Which of 10 crystals of two elements has a band gap of 0.65 eV, within 0.10 eV? We calculate the band gap one candidate at a time with HSEsol in the unnamed code. The structures were relaxed beforehand with PBEsol.

Each candidate's mean atomic mass is given here:

```
candidate         mean atomic mass (u)
CdSe (wurtzite)                     96
HgTe (P6_3/mmc)                    164
Si5Sn7 (C2)                         81
Cu2O (Pn-3m)                        48
In5Sn (R32)                        115
NbO2 (rutile)                       42
NiSb (NiAs type)                    90
Si3P4 (P31c)                        30
Sc2O3 (Ia-3)                        28
TiO2 (I4_1/amd)                     27
```

Earlier results for crystals of two elements show that a higher mean atomic mass mostly goes with a smaller band gap. This guides the choice.

1. For Cu2O, the first candidate, the band gap is 2.05 eV.
2. This is too high, so we pick a crystal with a higher mean atomic mass: Si5Sn7, at 81 u. It gives 0.66 eV.

The result meets the target of 0.65 eV, so this is our crystal.